We sought the pressure at which the lattice parameter a of ZrPtGe (half-Heusler) reaches 6.0940 Å, within 0.0070 Å. The lattice parameter a was calculated with PET-OMAD-S in UPET. Only 0, 3, 6 and 12 GPa are available as settings for the runs.

At 0 GPa, the result is 6.1329 Å.

The current result is too high. Because pressure usually shortens the lattice parameters, the search moved to 3 GPa, which gave 6.0938 Å.

The result is close enough to 6.0940 Å, so no further runs were needed.

By interpolation, the value would be exactly 6.0940 Å at about 2.98 GPa.